Using PET-OMat-S in UPET 0.3.1, I searched for the biaxial strain in the (100) plane that gives LiMg6MnO8 (P4/mmm) an in-plane stress of 4.7 GPa, within 0.6 GPa. The available settings are -2, -1, +1 and +2 %, and I have no runs between them.

I start at +1 %, which gives 2.6 GPa. Because more stretching needs more tensile stress and the current value is too low, the next setting to try is +2 %. It gives 4.8 GPa.

This meets the target: at +2 % the value is 4.8 GPa, after two runs. An interpolation between runs puts exactly 4.7 GPa at about +1.95 %.